The aim was to find the biaxial strain in the (110) plane that brings the in-plane stress of SnSe (rock salt) to 2.2 GPa, within 0.2 GPa. I calculated it with PBE in GPAW 26.7.0. I can only run the calculation at the following settings: -2.4, -1.2, +1.2 and +2.4 %.

My first run was at +1.2 %, and the result is 1.1 GPa. The current value is too low. From physics, more stretching needs more tensile stress. The next setting is therefore +2.4 %, and there the value is 2.1 GPa. The result meets the target of 2.2 GPa within the tolerance, so the search ends after two runs.